**A wanted mean nearest-neighbour distance for Si7Ge (P-4m2): finding the right biaxial strain in the (001) plane**

The task is to find the biaxial strain in the (001) plane at which Si7Ge (P-4m2) has a mean nearest-neighbour distance of 2.354 Å, within 0.001 Å. For this, calculations are made with PET-MAD-S 1.6 in UPET 0.3.1. Calculations can be run only at the following settings: -3, -2, -1 and 0 %.

First, the calculation is run at 0 %, giving 2.363 Å.

So far the result is too high. It is known that stretching a crystal usually moves its atoms apart. Accordingly, -1 % is tried next, and 2.354 Å is obtained.

The required accuracy has been reached, and the search is finished with two runs.